**Required biaxial strain in the (001) plane for a target volume per atom in InBAs2 (P-4m2)**

The volume per atom of InBAs2 (P-4m2) depends on the biaxial strain in the (001) plane. Target: 20.756 Å³, tolerance 0.050 Å³. Each run is a PET-OMAD-S calculation in UPET. Results can be obtained only for 0, +1.5, +3 and +4.5 %.

First run, at 0 %: 20.091 Å³.

Current result: too low. From physics, stretching a crystal usually gives it more volume. So the search moves to +3 %. Result: 20.730 Å³.

The target was 20.756 Å³. This result is within the tolerance, so the search stops.